**Ba2CuClO2 (R-3m): the biaxial strain in the (0001) plane required for a prescribed band gap**

We sought the biaxial strain in the (0001) plane at which the band gap of Ba2CuClO2 (R-3m) reaches 2.397 eV, within 0.009 eV, using PBE calculations in GPAW 26.7.0. All calculations were carried out on structures that had been relaxed beforehand using PBEsol. Runs can be carried out only at -2, -1, 0, +1 and +2 %, with no intermediate settings.

We began at 0 %, which yields 2.346 eV. This falls below the target, so a second run at +2 % was needed to see which way to proceed, and it gives 2.260 eV.

The linear estimate based on the last two runs is about -1.2 %, and the closest setting that can be used, -1 %, gives 2.395 eV. With this result inside the tolerance, the search stops, having taken three runs in total.